Tuning the band gap of AlN (wurtzite) through the biaxial strain in the (0001) plane

We searched for the biaxial strain in the (0001) plane that gave AlN (wurtzite) a band gap of 4.3 eV, within 0.1 eV. The calculations used PBE+D4 in VASP. The available settings were 0, +1.2, +2.4 and +3.6 %. No others could be used.

A first run at +3.6 % came out at 3.5 eV. The first run had used the setting at one end of the range. Its result was too low. Only settings on one side were left. The next was +2.4 %. It gave 3.8 eV. Fitting a straight line to the last two points gave about +0.4 %. At 0 %, the nearest available setting, the value was 4.3 eV. The target was 4.3 eV, and this result fell within the tolerance. The search ended.

The runs were as follows, in order.

| strain (%) | band gap (eV) |
|---|---|
| 3.6 | 3.5 |
| 2.4 | 3.8 |
| 0 | 4.3 |